# Gold-doped crystals that contain oxygen with a desired substitution energy

r2SCAN calculations in VASP, one candidate at a time, are used to find which of 8 gold-doped crystals that contain oxygen reaches a substitution energy of 5.2 eV within 0.3 eV. Previously calculated distances to the site's neighbours of the candidates are given below.

| candidate | crystal structure | defect | mean distance to neighbours (Å) |
|---|---|---|---|
| Al2O3 | R-3c | Au-doped, cell of 40 atoms | 2.133 |
| Mg3CuO4 | Pm-3m | Au-doped, cell of 32 atoms | 2.255 |
| MgO | rock salt | Au-doped, cell of 32 atoms | 2.264 |
| Ta2O5 | Cmmm | Au-doped, cell of 28 atoms | 1.983 |
| TiO2 | I4_1/amd | Au-doped, cell of 30 atoms | 2.051 |
| BeTeO4 | I-4 | Au-doped, cell of 30 atoms | 2.113 |
| Mg3ZnO4 | C2/m | Au-doped, cell of 32 atoms | 2.288 |
| MgZnGeO4 | Imma | Au-doped, cell of 28 atoms | 2.267 |

Earlier results for gold-doped crystals that contain oxygen show that a larger distance to the site's neighbours mostly goes with a lower substitution energy, which guides the choice. The calculation begins with Au-doped MgO and yields 8.4 eV. To lower the result, the next candidate has a larger distance to the site's neighbours: Au-doped Mg3ZnO4 at 2.288 Å, yielding 5.2 eV. This crystal meets the target of 5.2 eV, ending the search after two runs.